Among 13 crystals that contain lead, one with an effective electron mass of 0.922 mₑ, within 0.020 mₑ, was sought. Each candidate was calculated in turn with vdW-DF-cx in SIESTA 5.4.2.

The band gap of each candidate was known from earlier calculations and is listed below.

```
candidate,structure,band gap (eV)
PbF2,Pnma,4.184
MgPbO2,P4mm,1.556
CsPbI3,cubic perovskite,1.285
Ge2PbTe3,Immm,0.547
CsPbF3,cubic perovskite,2.861
ZrHfPb2O6,I4mm,2.247
TaPb2BiO6,Pmm2,1.252
GePbO2,P4mm,0.887
ZrSnPb2O6,I4mm,2.353
TaPb2SbO6,Pmm2,0.629
PbS,rock salt,0.434
CsPbCl3,cubic perovskite,2.031
TaPb2BiO6,R-3,1.897
```

Candidates were chosen using a trend seen in earlier results for crystals that contain lead, where a larger band gap mostly came with a larger effective electron mass.

The first calculation, for CsPbCl3, gave an effective electron mass of 0.262 mₑ.

Being too low, this pointed to a crystal with a larger band gap. The choice was PbF2, with 4.184 eV, and it gave 0.925 mₑ.

With this, the crystal matching 0.922 mₑ had been found, after two runs.